The question here is which pressure brings the minimum direct gap of PbS (Cmcm) to 1.28 eV within 0.01 eV. It is answered with r2SCAN+rVV10 calculations in VASP 6.6.1. At settings other than 0, 2, 4, 6 and 8 GPa, no runs could be done.

At 0 GPa, the first calculation gives 1.46 eV.

With the first run at the limit of the range and its value too high, only the settings on the far side were left to try. 2 GPa came next and gave 1.39 eV.

A linear estimate from the last two runs puts the target at about 5.1 GPa, so the next run is at 6 GPa, the nearest setting available. It gives 1.31 eV.

A straight line through the last two runs reaches the target at about 7.5 GPa. The nearest available setting is 8 GPa, which gives 1.28 eV.

The difference from the target is within the tolerance, and the search was complete after four runs.